## Films that contain silver selected by electron affinity

Calculations with LAK in VASP, carried out for one candidate at a time, are used to find which of 8 films that contain silver has an electron affinity of 4.64 eV within 0.08 eV. Before these calculations, the structures had been relaxed using PBE.

Each candidate's band gap has been determined in earlier calculations. The values are as follows.

```
candidate      crystal structure                    film  band gap (eV)
InAgSe2(110)               I-42d                   4.4 Å           2.24
Ag2O(111)                  Pn-3m                  11.1 Å           0.63
Li4AgCl5(100)             I4/mmm                   7.5 Å           3.72
K2TaAgS4(010)               Fddd                   6.8 Å           2.82
CuAgS(010)                  Cmcm                   6.8 Å           0.99
NaAgCl2(110)                   –  8 Å, Ag at the surface           2.77
Ag2CO3(001)               P2_1/m                  10.0 Å           1.49
Ag2SO4(001)                 Fddd                   9.2 Å           1.87
```

The choice of candidates rests on a trend seen in earlier results for films that contain silver, where a larger band gap mostly comes with a smaller electron affinity.

The search begins with NaAgCl2(110), whose electron affinity comes out as 4.16 eV. As the result falls short of the target, the next candidate has a smaller band gap. This is InAgSe2(110), at 2.24 eV, which gives 3.89 eV. For InAgSe2(110), the value departs from the target rather than approaching it. The band gap thus accounts for only part of the variation, and further candidates are needed. Since the result is too low, CuAgS(010) is chosen next for its smaller band gap (0.99 eV). Its calculation yields 4.05 eV. A result below the target calls for a crystal with a smaller band gap. The next candidate, Ag2O(111) (0.63 eV), gives 4.62 eV. This crystal is therefore the one sought, and the search ends.